### Tuning the Fermi velocity of Fe2NiPt (Pmm2) by biaxial strain in the (010) plane

For Fe2NiPt (Pmm2), the biaxial strain in the (010) plane is varied until the Fermi velocity is 3.024 ×10⁵ m/s within 0.010 ×10⁵ m/s. All runs use PBEsol in FLEUR. The settings open to calculation are -1.5, -1, -0.5 and 0 %, and no others.

The search starts at 0 %, with a result of 2.951 ×10⁵ m/s. Because the first run, at the end of the range, already came out too low, the search moves to the remaining side and continues with -1 %: 3.049 ×10⁵ m/s. Since the target falls between the results at -1 % and 0 %, the next run is at -0.5 %: 3.001 ×10⁵ m/s. The search ends without a match. The results for -1 % and -0.5 %, which are neighbours, bracket 3.024 ×10⁵ m/s, yet both fall outside the tolerance. The closest is -0.5 % at 3.001 ×10⁵ m/s, and linear interpolation puts the target near -0.74 %.